## Picking one of the crystals of space group Im-3 by its mean nearest-neighbour distance

Here we search among crystals. There are 9 crystals of space group Im-3 to choose from. We want a mean nearest-neighbour distance of 2.6420 Å (within 0.0200 Å). Each calculation uses UPET with PET-MAD-S 1.6 and covers one candidate.

The mean atomic mass needs no new calculation. Here are the known values for all candidates.

\begin{tabular}{lr}
\hline
candidate & mean atomic mass (u) \\
\hline
NbAl12 & 32.1 \\
LaOs4Bi12 & 200.4 \\
IrSb3 & 139.4 \\
RhSb3 & 117.0 \\
CoSb3 & 106.1 \\
LaOs4P12 & 74.8 \\
LaRu4P12 & 53.8 \\
LaOs4As12 & 105.8 \\
LaOs4Sb12 & 138.9 \\
\hline
\end{tabular}

In earlier results for crystals of space group Im-3, mean atomic mass and mean nearest-neighbour distance mostly rise together. So we pick candidates by their mean atomic mass. We start with LaOs4Bi12. The result is 2.7767 Å. Above the target, so the next candidate should have a lower mean atomic mass. IrSb3, at 139.4 u, gives 2.6353 Å. That is our crystal. In total we made two runs.